The aim is to set the thickness of a film with (10-10) faces so that PbS (P6_3mc) reaches an electron affinity of 4.566 eV, to within 0.010 eV. Calculations with LDA in CP2K are used for this. Structural relaxation was done first, with PBE, not with the method used for the values here. Calculations can be run at 3.6, 7.1, 10.7 and 14.2 Å, and at no other setting.

We start at 3.6 Å. The result is 3.875 eV.
The first setting was the outermost one available. Its value was too low. So the remaining choices all lie on one side. We try 7.1 Å next and obtain 4.528 eV.
We have not gone far enough. The next run is at 10.7 Å, a step further on. It returns 4.563 eV.
This meets the target of 4.566 eV. We stop here.